At which strain along [0001] under uniaxial stress does the density of Si3Ge3N8 (R3) reach 4.80 g/cm³, within 0.01 g/cm³? We answered this with calculations using HSE06 in VASP 6.6.1. Calculations are available only at -3, -1.5, 0, +1.5 and +3 %, so the answer is limited to these settings.

The search began at +3 %, where the value is 4.68 g/cm³.

So far the result is too low. Because stretching a crystal usually lowers its density, the search continued with 0 % and obtained 4.76 g/cm³.

The last two runs, joined by a straight line, suggest roughly -1.5 %, and the nearest setting we could use, -1.5 %, yields 4.80 g/cm³.

With this the target of 4.80 g/cm³ is met within the tolerance, and the search is complete.